Which of the crystals of space group Fd-3m has the wanted Grüneisen parameter

Among 11 crystals of space group Fd-3m, we look for a Grüneisen parameter of 1.691, within 0.040. Calculations with PBEsol in VASP 6.6.1 handle one candidate at a time.

The bulk modulus of every candidate is known from previous calculations. Here they are.

```
candidate  bulk modulus (GPa)
LiCd                       41
TaW                       265
VW                        260
ZrS2                       42
NbW                       253
Nb                        183
LiGa                       48
LiZn                       49
SnS2                       41
LiAl                       50
HfS2                       46
```

The choice of candidates draws on a trend seen in crystals of space group Fd-3m. There, a higher bulk modulus mostly goes with a larger Grüneisen parameter.

The search opens with SnS2. Its Grüneisen parameter is 0.679. That is too low, so the next candidate should have a higher bulk modulus. The choice is TaW, whose bulk modulus is 265 GPa. It gives 1.728. It lies within the tolerance, so this is the crystal that was sought. The search took two runs.